The aim was to find the strain along [001] under uniaxial stress at which the mean nearest-neighbour distance of Si4Ge5Sn (Cm) reached 2.442 Å, within 0.001 Å. This was determined by calculations with SevenNet-l3i5 in SevenNet. Runs were possible only at the following settings: 0, +1.5, +3 and +4.5 %.

At +1.5 %, the initial calculation yielded 2.447 Å. The current value was too high, and because stretching a crystal usually moves its atoms apart, the search turned to the side this implied. At 0 % the result was 2.443 Å. As this was within the tolerance, the search stopped at that point.